The band gap of Cd2SeS (P3m1) as a function of biaxial strain in the (0001) plane

This section reports on a search for the biaxial strain in the (0001) plane at which Cd2SeS (P3m1) attains a band gap of 0.712 eV, with a tolerance of 0.007 eV. All runs use PBE+D3(BJ) in Quantum ESPRESSO. The available settings are limited to -3.6, -2.4, -1.2 and 0 %, and calculations at intermediate values are not possible.

The initial run was made at 0 % and produced 0.733 eV. The first run used the setting at one end of the range, and its value came out too high. That leaves only the settings on one side, so -2.4 % is tried next. It gives 0.647 eV. The target lies between the results at -2.4 % and 0 %, so the next run was made at -1.2 %, which lies between them. It gave 0.697 eV. No setting was found. The settings -1.2 % and 0 % are neighbours, and their results enclose the target of 0.712 eV, but each lies outside the tolerance. The result of -1.2 %, 0.697 eV, is the closer one. By linear interpolation, the target corresponds to approximately -0.7 %.